Using UPET at the PET-OMat-S level, I search for the biaxial strain in the (001) plane that brings the volume per atom of Ga4Sb3P (P-43m) to 27.73 Å³, with a tolerance of 0.02 Å³. The settings available to me were -0.5, 0, +0.5 and +1 %, and I have no results in between.

My first run, at 0 %, gives 27.57 Å³. At this point my result was too low. It is known that stretching a crystal usually gives it more volume, so the next setting I chose was +0.5 %, and it yielded 27.73 Å³. This is close enough to 27.73 Å³ to meet the tolerance, and I stopped there.